At which biaxial strain in the (001) plane does Al2NiRh (P4/mmm) reach a maximum zone-centre phonon frequency without LO shift of 367 cm⁻¹, within 2 cm⁻¹? We determine this by PET-OMat-S calculations with UPET. For this question, only the settings -3.6, -2.4, -1.2 and 0 % are open to us in the runs.

We begin with 0 %, which yields 386 cm⁻¹. Because the opening run was made at an extreme setting and already gave a value that is too high, the search can only move in one direction. We continue with -2.4 %, which yields 371 cm⁻¹. Drawing a straight line through the last two results, we expect the target near -3.0 %. The closest setting we can use is -3.6 %. It gives 362 cm⁻¹. No available setting meets the tolerance. The target of 367 cm⁻¹ falls between the results for the neighbouring settings -3.6 % and -2.4 %, yet both miss it by too much. Closest is -2.4 %, which gave 371 cm⁻¹. Interpolating linearly between the two results, the target would be reached at about -2.9 %.